**Matching the band gap of HfTiPb2O6 (Fm-3m) to a target by changing the biaxial strain in the (001) plane**

We search for the biaxial strain in the (001) plane that brings the band gap of HfTiPb2O6 (Fm-3m) to 2.33 eV ± 0.01 eV. All runs use PBE in GPAW. The geometries used here come from a prior PBEsol relaxation. Calculations can be done at 0, +0.75, +1.5 and +2.25 % only.

At 0 %, the first run gives 2.42 eV.

The first run used a setting at one end of the range. Its result was too high. Only settings on one side remain, so the next run uses +1.5 %. It gives 2.32 eV. That is close enough to 2.33 eV. No further runs are needed.